Among 11 crystals that contain titanium, I'm looking for one whose band gap comes to 3.312 eV, within 0.090 eV. Method: G0W0@PBEsol in VASP, one candidate per run. The geometries used here were relaxed with LDA first.

The candidates, with their mean atomic mass, which is known already:

```
candidate                  mean atomic mass (u)
ZrHf2TiS8 (P-42m)                         62.71
Sr2TiSnO6 (P4mm)                          43.78
TiO2 (I4_1/amd)                           26.62
ZrTiO4 (I-4m2)                            33.85
BaTiO3 (cubic perovskite)                 46.64
HfTiPb2O6 (P4mm)                          73.68
ZrTiPb2O6 (P4mm)                          64.95
TiO2 (I4/mmm)                             26.62
TiGeO4 (Immm)                             30.75
HfTiO4 (I-4m2)                            48.39
Zr2HfTiO8 (P1)                            44.73
```

Guide for the choice: in earlier results for crystals that contain titanium, those with a higher mean atomic mass mostly have a smaller band gap.

Starting with TiGeO4, the calculated band gap is 5.178 eV. Too high. Going to a higher mean atomic mass, I picked ZrHf2TiS8 (62.71 u), which gives 1.197 eV. A straight line through the last two results puts the target at a mean atomic mass of about 45.73 u. Among the remaining candidates, BaTiO3 comes nearest, at 46.64 u. It gives 3.306 eV. This crystal fits the target of 3.312 eV. The search ends here.